Using VASP with PBEsol, runs at several settings were made to find the share of Zr replaced by Hf at which the density of BaZrS3 (Pnma) is 4.72 g/cm³, within 0.07 g/cm³. Only the settings 0, 25, 50, 75 and 100 % were available for the runs.

Starting at 75 %, the calculation returns 5.42 g/cm³.

As the value so far is too high and one run gives no direction, a second calculation at 50 % was carried out, with the result 5.09 g/cm³.

According to a straight line through the last two points, the target lies at about 22 %. The nearest setting that can be used is 25 %, which gives 4.76 g/cm³.

This is close enough to the target of 4.72 g/cm³, so the search ended after three runs.